Which strain along [001] under uniaxial stress gives AgGaS2 (I-42d) a transverse strain of 0.600 %, to within 0.060 %? This is determined by calculations with N12 in VASP. The available settings are -1.5, -0.75, +0.75 and +1.5 %, and runs at any other setting are not possible.

A first calculation at +0.75 % yields −0.292 %.

Value too low. The correction follows from the fact that a crystal that is stretched in one direction usually shrinks across it, so −1.5 % is run next and gives 0.588 %. That meets the target of 0.600 %. Search complete.